### Looking through crystals of space group R32 for a target value of mean nearest-neighbour distance

Using CP2K with PBEsol, candidates among 11 crystals of space group R32 are calculated one by one until one has a mean nearest-neighbour distance of 2.075 Å, within 0.020 Å.

The mean atomic mass, already known, is listed for each candidate:

| candidate | mean atomic mass (u) |
|---|---|
| KLiBi2O6 | 56.00 |
| HgPbO3 | 91.16 |
| Ta2NbN3 | 82.80 |
| Ta2CuAgO6 | 62.93 |
| BaTiAl2O6 | 33.52 |
| BaSc2TiO6 | 37.11 |
| BaHfAl2O6 | 46.58 |
| KLiTa2O6 | 50.39 |
| Pd3Se2 | 95.44 |
| Au5Sb | 184.44 |
| CdSnO3 | 55.82 |

Among crystals of space group R32, a higher mean atomic mass mostly goes with a larger mean nearest-neighbour distance, according to earlier results. The choice follows this. The first calculation, for KLiBi2O6, gives 2.188 Å. To bring the value down, BaSc2TiO6 is chosen (mean atomic mass 37.11 u, lower). Result: 1.981 Å. Drawing a straight line through the two latest points gives a mean atomic mass of roughly 45.69 u. BaHfAl2O6, with 46.58 u, is nearest and yields 2.002 Å. To bring the value up, CdSnO3 is chosen (mean atomic mass 55.82 u, higher). Result: 2.145 Å. Linear estimate: target at a mean atomic mass near 51.30 u. Of the remaining candidates, KLiTa2O6 at 50.39 u comes closest. Result: 2.069 Å. Close enough to 2.075 Å, so this crystal is the answer. Stopped after five runs.